### Search among crystals that contain iodine for a target formation energy

The question is which of 13 crystals that contain iodine has a formation energy of -0.2852 eV/atom, within 0.0500 eV/atom. The formation energy is calculated for one candidate at a time with PBE in VASP. From earlier calculations, the following values of volume per atom are available for the candidates:

| candidate | volume per atom (Å³) |
|---|---|
| MnCoPI (P3m1) | 19.315 |
| CsPbICl2 (Pmmm) | 42.581 |
| Rb2Sn2I3Cl3 (Pmmm) | 42.362 |
| Cs2Sn2I3Cl3 (Pmmm) | 43.131 |
| KPb2IO6 (Fm-3m) | 15.930 |
| Ca3As4P2I4 (P3m1) | 35.815 |
| FeI3O9 (P6_3) | 15.703 |
| NaCu2AuHg2I8 (F222) | 38.828 |
| Cs2SnPbICl5 (Pmmm) | 39.603 |
| CsNaHI (P4mm) | 38.140 |
| CaZnAsI (R3m) | 31.465 |
| Sb2Se8I (I422) | 30.338 |
| Ag10P2S8ICl3 (Cm) | 22.771 |

For crystals that contain iodine, earlier results indicate that the formation energy is mostly lower when the volume per atom is larger. This trend was applied when selecting candidates.

The first candidate is MnCoPI, for which -0.0560 eV/atom is obtained.

Too high a value is found, so the search moves to a larger volume per atom. For Ag10P2S8ICl3, with 22.771 Å³, -0.2711 eV/atom is obtained.

The target of -0.2852 eV/atom is met within the tolerance, so this crystal is the one that was looked for.